## Tuning the lattice parameter c of ScIn3O6 (R3) by share of In replaced by Ga

Find the share of In replaced by Ga at which ScIn3O6 (R3) has a lattice parameter c of 14.724 Å, within 0.040 Å. The runs use SevenNet-l3i5 in SevenNet 0.13.0. The available settings are limited to 0, 33.3, 66.7 and 100 %.

The first run, at 100 %, gives 13.835 Å. Too low already at the end setting: this leaves only the settings on one side. Trying 66.7 % next gives 13.992 Å. The last step pointed the right way but stopped short. At 0 %, further on, the result is 14.703 Å. This is within the tolerance, and the search stops here, after three runs.